## Mean nearest-neighbour distance as a criterion for choosing among crystals of three elements

Calculations with PBEsol in VASP 6.6.1 are made, one candidate after another, to find which of 11 crystals of three elements reaches a mean nearest-neighbour distance of 2.994 Å within 0.020 Å.

The following table gives the mean atomic mass of every candidate, which is available beforehand:

| candidate | mean atomic mass (u) |
|---|---|
| MgIn2O4 (spinel) | 45 |
| TaAlO4 (Pbcn) | 45 |
| MgGa6Ir6 (P6/mmm) | 123 |
| Ni8Si3Ge (Imm2) | 52 |
| ScTaP2 (P-6m2) | 72 |
| NaNbO3 (Cmcm) | 33 |
| CsAsI4 (Cmmm) | 119 |
| TaMo2B6 (R-3m) | 49 |
| Cu5SeS4 (R3m) | 52 |
| ZnSnO2 (Cm) | 54 |
| TaNbO4 (Pmmm) | 56 |

Earlier results for crystals of three elements show that those with a higher mean atomic mass mostly have a larger mean nearest-neighbour distance. This guides the choice of candidates.

1. NaNbO3 is calculated first and gives 2.074 Å.
2. Since the value is too low, CsAsI4 is calculated next, its mean atomic mass (119 u) being higher. The result is 2.980 Å.

Since this result is within the tolerance, the crystal in question is the one looked for.